### Searching crystals that contain thorium for a wanted effective electron mass

The goal is to find, among 8 crystals that contain thorium, one with an effective electron mass of 0.290 mₑ to within 0.030 mₑ. We compute the effective electron mass candidate by candidate, using r2SCAN in VASP. From earlier calculations we already know the band gap of each candidate:

| candidate | band gap (eV) |
|---|---|
| ThHfSi2O8 (I-4m2) | 5.2 |
| Th2SiGeO8 (I-4m2) | 5.1 |
| Th2BrN2Cl (P2_1/m) | 2.9 |
| Th2BrN2Cl (P4mm) | 2.9 |
| ThNiSn (half-Heusler) | 0.4 |
| ThPdSn (half-Heusler) | 0.4 |
| ThKCuS3 (Cmcm) | 2.3 |
| ThBrN (P4/nmm) | 3.0 |

Because earlier results for crystals that contain thorium show a larger band gap mostly paired with a larger effective electron mass, the band gap guides which candidate to try.

We start with Th2SiGeO8, whose effective electron mass comes out as 0.729 mₑ.

The result exceeds the target, and the search turns to a smaller band gap. The choice is ThBrN, at 3.0 eV, which yields 0.781 mₑ.

So ThBrN is a step the wrong way, which tells us there's more to this than the band gap. Since the result exceeds the target, the search turns to ThPdSn, whose band gap is smaller, at 0.4 eV. Its result is 0.274 mₑ.

This is the crystal that meets 0.290 mₑ, and we stop.